The target was a volume per atom of 12.127 Å³ for AlFe (CsCl type), within 0.020 Å³, reached by varying the biaxial strain in the (001) plane. The calculations used PBE in VASP. Runs were possible only at -1.2, 0, +1.2 and +2.4 %.

The first run, at 0 %, gave 11.868 Å³.
The value so far was too low. Since stretching a crystal usually gives it more volume, the next run used +1.2 %, which gave 12.004 Å³.
The last two results, joined by a straight line, pointed to about +2.3 %. The nearest setting was +2.4 %, which gave 12.139 Å³.
This was close enough to 12.127 Å³ to end the search. In total it took three runs.